I searched 12 crystals that contain oxygen for a minimum direct gap of 0.97 eV, with a tolerance of 0.10 eV, calculating one candidate at a time with PBE+D3(BJ) in ABINIT 10.8.3. I took the crystal structures from an earlier relaxation with PBE and did not relax them again.

These are the candidates and their mean atomic mass, which I already had.

| candidate | mean atomic mass (u) |
|---|---|
| HgSO4 (F-43m) | 49.44 |
| ZnCdSn2O6 (R3) | 51.12 |
| In2Pb2O5 (Ima2) | 80.45 |
| Li7AuO4 (R-3m) | 25.80 |
| Na2SrSnO4 (P-6m2) | 39.54 |
| MgCdSn2O6 (R3) | 47.01 |
| Sr2In2O5 (Ima2) | 53.88 |
| Sr4As2O (I4/mmm) | 73.76 |
| Sr4Sb2O (I4/mmm) | 87.14 |
| MgSiO3 (C2/c) | 20.08 |
| Sr4Bi2O (I4/mmm) | 112.06 |
| Li4H3BrO3 (P2_1/m) | 14.43 |

In earlier results for crystals that contain oxygen, the ones with a higher mean atomic mass mostly had a smaller minimum direct gap, which is what I used here.

I began with MgSiO3. Its minimum direct gap comes out at 4.68 eV. With the value too high, the next candidate is Sr4Bi2O, with a higher mean atomic mass (112.06 u). It yields 0.95 eV. That matches 0.97 eV, so this is the crystal I was after, found in two runs.